### Matching a target ionisation energy within a set of films that contain tellurium

Among 10 films that contain tellurium, one with an ionisation energy of 5.19 eV, within 0.03 eV, is to be found. Candidates are calculated one at a time with LDA in CP2K 2026.2. Prior to these calculations, all structures had been relaxed with PBE. Values of band gap from earlier calculations are given for each candidate in the table below.

```
candidate,crystal structure,film,band gap (eV)
Cd3TeSeS(010),Cm,6.6 Å,1.46
GaInTeSe(100),C2,12.7 Å,0.75
Na2Bi2TeS3(010),Cm,4.2 Å,1.89
Al4TeC2S(11-20),–,"7 Å, S at the surface",1.00
Cd5Te3Se2(010),Cm,6.9 Å,1.40
Ge5Te4S(010),Cm,4.2 Å,0.80
Mg6Te2SeS3(10-10),P31m,12.8 Å,2.28
Ge5Te3SeS(010),Cm,4.1 Å,0.92
MgZnTe2(110),Pmc2_1,7.8 Å,2.02
BiSb3Te4Se2(010),Cm,8.4 Å,0.89
```

The choice was guided by earlier results for films that contain tellurium: where the band gap is larger, the ionisation energy is mostly higher as well.

1. A first calculation, for Ge5Te4S(010), gives 4.97 eV.
2. To bring the result up, Al4TeC2S(11-20) is calculated next, with a larger band gap of 1.00 eV. It gives 5.14 eV.
3. The result is too low, so a crystal with a larger band gap is taken next: Cd5Te3Se2(010), with 1.40 eV. It gives 5.60 eV.

No crystal was found after three runs. A band gap between 1.00 eV and 1.40 eV is indicated by the results and by the rule that guided the search. No untried candidate lies in this interval. The nearest value obtained was 5.14 eV, for Al4TeC2S(11-20).